Here is a search problem. For ZrHfN2 (P-6m2), at which biaxial strain in the (11-20) plane does the density come to 10.76 g/cm³ within 0.05 g/cm³? The runs use PET-MAD-S 1.6 in UPET 0.3.1. Keep in mind that results can be obtained for -3, -1.5, 0, +1.5 and +3 % only, so those are the settings we can check.

As a starting point we take 0 %, which gives 10.50 g/cm³. The value so far is too low. Since stretching a crystal usually lowers its density, the next setting should be -3 %. It gives 11.01 g/cm³. Drawing a straight line through the last two points, we expect the target near -1.5 %. We run the closest setting, -1.5 %, and get 10.75 g/cm³. This meets the target of 10.76 g/cm³ within the tolerance, which took three runs in all.